### Setting the density of NaTaO3 (cubic perovskite) by varying the pressure

We search for the pressure at which the density of NaTaO3 (cubic perovskite) equals 6.696 g/cm³ within 0.030 g/cm³, using MACE-MPA-0 in MACE. Runs can only be done at 0, 4, 8 and 16 GPa. Nothing in between is available.

The search begins at 0 GPa, with a result of 6.620 g/cm³. So far the result is too low. It is known that pressure raises the density. This points to 4 GPa as the next setting, and it gives 6.757 g/cm³. Between the neighbouring settings 0 GPa and 4 GPa the result passes 6.696 g/cm³, yet neither lands within the tolerance. 4 GPa is nearer, at 6.757 g/cm³. By straight-line interpolation, the target would be reached at about 2.2 GPa.